# Selecting from crystals of two elements by longitudinal speed of sound

We search among 9 crystals of two elements for one with a longitudinal speed of sound of 6.63 km/s within 0.10 km/s, computing one candidate at a time with MACE-MPA-0 in MACE.

The following table gives the known mean atomic mass of each candidate:

```
candidate    structure  mean atomic mass (u)
ScSb         rock salt                 83.36
Ni3Pd            P-6m2                 70.62
GeC        zinc blende                 42.32
TiMo2      cubic Laves                 79.92
Cu3Ir             Pmm2                 95.71
FePd3       Cu3Au type                 93.78
AlAg3       Cu3Au type                 87.65
GeB4                Cm                 23.17
Si7Ge3             R3m                 41.45
```

Among crystals of two elements, a higher mean atomic mass has mostly gone together with a lower longitudinal speed of sound in earlier results, and the search makes use of this.

The first candidate is AlAg3, and its longitudinal speed of sound comes out as 3.71 km/s. The result lies below the target. We move to a lower mean atomic mass and choose Si7Ge3 (41.45 u), which yields 6.69 km/s. This crystal matches the target of 6.63 km/s, and the search stops after two runs.